Using UPET 0.3.1 with PET-OMat-S, runs for CuBiTeSe (Pmc2_1) at different values of biaxial strain in the (100) plane are made until the volume per atom comes within 0.08 Å³ of 29.25 Å³. Runs can be done at 0, +1, +2 and +3 % only.

Starting point +1 % yields 29.10 Å³.

Result too low at this point. It is known that stretching a crystal usually gives it more volume. Following that, +3 % was tried and gave 29.94 Å³.

With the target between the results at +1 % and +3 %, a point in between, +2 %, comes next, yielding 29.50 Å³.

Closing this search with no hit. Best result is 29.10 Å³ from +1 %. The target, 29.25 Å³, falls between the results for the adjacent settings +1 % and +2 %, and a straight line between them would reach it near +1.4 %.

Below is the full list of runs, kept in the order in which they were done.

| strain (%) | volume per atom (Å³) |
|---|---|
| 1 | 29.10 |
| 3 | 29.94 |
| 2 | 29.50 |